Target minimum direct gap for Cd4PTe2Br (Pmm2): search over strain along [100] under uniaxial stress

This search targets a minimum direct gap of 0.41 eV, within 0.01 eV, for Cd4PTe2Br (Pmm2), varying the strain along [100] under uniaxial stress. All runs use PW91 in SIESTA. Calculations are available only at the following settings: 0, +0.8, +1.6 and +2.4 %.

The search starts at 0 %, with a result of 0.31 eV. The first run used the extreme setting at one end of the available range, and its value was already too low. Only settings on one side of it could therefore raise the value, and the next run used +1.6 %, which gave 0.38 eV.

A linear estimate based on the last two runs points to about +2.29 %, and the nearest available setting, +2.4 %, yields 0.41 eV. This lies within the tolerance of the target value, and the search ends here.

The following table summarizes every run described in the text, in the sequence in which it was performed.

```
strain (%)  minimum direct gap (eV)
0                              0.31
1.6                            0.38
2.4                            0.41
```